At what share of Ge replaced by Sn does the density of SiGe (zinc blende) come to 4.356 g/cm³? A result within 0.030 g/cm³ is accepted, and each run is made with PBE in the unnamed plane-wave code. It is assumed that runs are possible at 0, 25, 50, 75 and 100 % and at no other settings.

A starting value of 3.982 g/cm³ is obtained at 25 %.

This is too low, and from a single run the direction of the next step cannot be known. A second run is therefore made at 0 %, giving 3.810 g/cm³.

A straight-line estimate from the last two runs gives approximately 79 %. The nearest possible setting, 75 %, is taken, and a value of 4.255 g/cm³ results.

The linear estimate from the last two runs is about 92 %. Since 100 % is the nearest available setting, it is chosen, and it gives 4.358 g/cm³.

The result agrees with the target within the tolerance, so the search is stopped after four runs.